# Selecting among crystals that contain titanium by longitudinal speed of sound

The search asks which of 11 crystals that contain titanium has a longitudinal speed of sound of 6.78 km/s, within 0.20 km/s. The longitudinal speed of sound is calculated with r2SCAN in the unnamed code, one candidate at a time. The known mean atomic masses of the candidates are given in the table that follows.

```
candidate      structure  mean atomic mass (u)
Ti2NiW            P4/mmm                 84.57
ZrTiVN3             P3m1                 38.68
ZrTiC2          I4_1/amd                 40.78
TiMoN             I4_1md                 52.61
Zr2Ti2CuAg          P4mm                 74.93
YTiGa             P4/nmm                 68.83
TiPtRuSi2          I-4m2                 80.04
TiSnP2N6            Imm2                 31.26
TiSiO4             F-43m                 23.32
Ti2Al2RhIrRu2       I4mm                 80.87
TiTaCu2             Pmmm                 88.98
```

Earlier results for crystals that contain titanium show that those with a higher mean atomic mass mostly have a lower longitudinal speed of sound, and this guided the choice of candidates.

A first calculation, for TiTaCu2, returns 4.77 km/s.

That result is too low, so the next candidate is a crystal with a lower mean atomic mass: TiMoN, whose mean atomic mass is 52.61 u. It gives 7.05 km/s.

The result is too high. A crystal with a higher mean atomic mass is chosen next, namely YTiGa, with 68.83 u, and the calculation gives 5.08 km/s.

The search therefore closed without finding a suitable crystal. Both the rule that guided it and the values obtained so far suggest a mean atomic mass between 52.61 u and 68.83 u, yet none of the candidates still untried lies within those bounds. The value for TiMoN, 7.05 km/s, was the closest one reached.